The question was at which strain along [010] under uniaxial stress the uniaxial stress of Si3GeSn2 (Imm2) came to 1.93 GPa, within 0.20 GPa. This was answered by PET-OMat-S calculations in UPET. We could run the calculations at -2, -1, +1 and +2 %, and at no other settings.

First run at +1 %: 0.90 GPa.

So far the result was too low. It is known that more stretching needs more tensile stress. On that basis +2 % was chosen next. It gave 1.81 GPa.

The search ended here, since the result was inside the tolerance. Total: two runs.